The search covers 10 crystals that contain calcium, looking for a volume per atom of 26.88 Å³ give or take 0.60 Å³. Each candidate is calculated in turn, with PET-MAD-S 1.6 in UPET 0.3.1. The candidates, with their known mean atomic mass:

| candidate | structure | mean atomic mass (u) |
|---|---|---|
| CaMgInAgSe4 | I-4 | 75 |
| Ca4ScNbSe8 | C2/m | 66 |
| CaSO4 | F-43m | 23 |
| BaCa2Sb2 | P-3m1 | 92 |
| Ca3TeC | Pm-3m | 52 |
| Ca2Cl3F | Pmn2_1 | 34 |
| SrCaNF | R3m | 40 |
| SrCaF4 | Fd-3m | 34 |
| CaTiO3 | I4/mcm | 27 |
| Ca2AuBi | Heusler | 122 |

Earlier results suggest a rule for crystals that contain calcium. Those with a higher mean atomic mass mostly show a larger volume per atom, and the next candidate is picked accordingly. The search starts with Ca2Cl3F, whose volume per atom comes out at 21.39 Å³. Too low. The next candidate should have a higher mean atomic mass, so Ca3TeC (52 u) is tried. It gives 24.90 Å³. On a linear estimate the target needs a mean atomic mass of about 62 u. Among the remaining candidates, Ca4ScNbSe8 is closest at 66 u. Its result is 27.01 Å³. This is the crystal that was looked for, so the search ends here.